Which of 11 crystals of three elements has a band gap of 1.853 eV, within 0.100 eV? Calculations with HSE03 in the unnamed plane-wave code are run for one candidate at a time. The atomic positions and cell shapes had been optimised with r2SCAN in advance. The mean atomic mass of each candidate needs no new calculation. It is given in the table below.

\begin{tabular}{lr}
\hline
candidate & mean atomic mass (u) \\
\hline
ZnCN2 (R-3m) & 26 \\
Li2HN (R3m) & 7 \\
Sc3AlN4 (Pm) & 27 \\
La3Pt3As4 (I-43d) & 130 \\
HfNiGe (half-Heusler) & 103 \\
Si5GeSn2 (Cmm2) & 56 \\
SrTiO3 (cubic perovskite) & 37 \\
CsSeN (Amm2) & 75 \\
LiTi2O4 (spinel) & 24 \\
FeHO2 (Pmn2\_1) & 22 \\
Zn2CuAg (P4/mmm) & 76 \\
\hline
\end{tabular}

Earlier work on crystals of three elements links the mean atomic mass to the band gap inversely. Where the mean atomic mass is higher, the band gap mostly falls. This guides the selection.

First, La3Pt3As4 is examined. Its band gap is 0.000 eV. Since the result is too low, a candidate with a lower mean atomic mass is chosen. Zn2CuAg has a mean atomic mass of 76 u and gives 0.000 eV. The result is below the target. Moving to a lower mean atomic mass leads to Sc3AlN4, whose mean atomic mass is 27 u. The calculation gives 1.890 eV. This crystal meets the target of 1.853 eV within the tolerance. Three runs were needed in total.